This section looks for the thickness of a film with (110) faces at which the mean nearest-neighbour distance of SiS2 (I-42d) is 2.0697 Å, within 0.0020 Å. All runs use PBEsol in the unnamed code. Calculations can be carried out only at the following settings: 7.8, 9.7, 11.7 and 13.6 Å.

The first run, at 13.6 Å, gives 2.1000 Å.

With the first run at the end of the available range and its result too high, all remaining candidates lie on one side. 11.7 Å is tried next and gives 2.0933 Å.

Since the last step was too small, the next run goes further, to 9.7 Å, and gives 2.0846 Å.

A run further on, at 7.8 Å, follows because the last step went the right way but stopped short. It gives 2.0698 Å.

This is within the tolerance of the target, and the search ends.